Among 8 crystals of space group R-3m, which has a minimum direct gap of 4.34 eV, within 0.10 eV? To find out, we calculated the minimum direct gap of one candidate at a time with BLYP+D3(BJ) in SIESTA 5.4.2.

For each candidate, the mean nearest-neighbour distance is already known from earlier calculations, as listed below.

<table>
<tr><th>candidate</th><th>mean nearest-neighbour distance (Å)</th></tr>
<tr><td>Mg2PI</td><td>2.7207</td></tr>
<tr><td>Ba2PI</td><td>3.3104</td></tr>
<tr><td>Sr2PI</td><td>3.1191</td></tr>
<tr><td>NaN3</td><td>1.5275</td></tr>
<tr><td>LiN3</td><td>1.4608</td></tr>
<tr><td>MgCl2</td><td>2.5181</td></tr>
<tr><td>KN3</td><td>1.6127</td></tr>
<tr><td>Ca2PI</td><td>2.9383</td></tr>
</table>

Among crystals of space group R-3m, a larger mean nearest-neighbour distance mostly goes with a smaller minimum direct gap, according to earlier results. This guides which candidate to try next. A first calculation for Ca2PI gives 1.92 eV. The value lies below the target. A crystal with a smaller mean nearest-neighbour distance is therefore next: KN3, whose mean nearest-neighbour distance is 1.6127 Å. It gives 4.33 eV. That matches the target of 4.34 eV, so this is the crystal sought, found after two runs.